Here, 8 crystals that contain gallium are candidates for a volume per atom of 10.556 Å³, with a tolerance of 0.200 Å³. Their volumes per atom are calculated singly with LDA, run in CP2K, until one fits.

Each candidate's mean atomic mass is known from the outset and appears in the table below.

| candidate | structure | mean atomic mass (u) |
|---|---|---|
| GaIn5Bi6 | P-4m2 | 158.14 |
| Al4GaInP6 | P3m1 | 39.86 |
| Sc3AlGa4As8 | Pm | 65.01 |
| GaAlP2 | Cm | 39.66 |
| Ga2InSbAsP | Cm | 80.32 |
| GaInSb2 | R-3m | 107.02 |
| ScGaO3 | C2/m | 32.54 |
| AlGa3As2P2 | Fmm2 | 55.99 |

Previous results for crystals that contain gallium reveal that the mean atomic mass and the volume per atom tend to rise together, those with a higher mean atomic mass mostly having a larger volume per atom. This helps to narrow the search.

1. Calculated first, Sc3AlGa4As8 has a volume per atom of 24.166 Å³.
2. Since the value is too high, the next candidate should have a lower mean atomic mass. ScGaO3, with 32.54 u, gives 10.695 Å³.

The result identifies this crystal as the one sought, which concludes the search.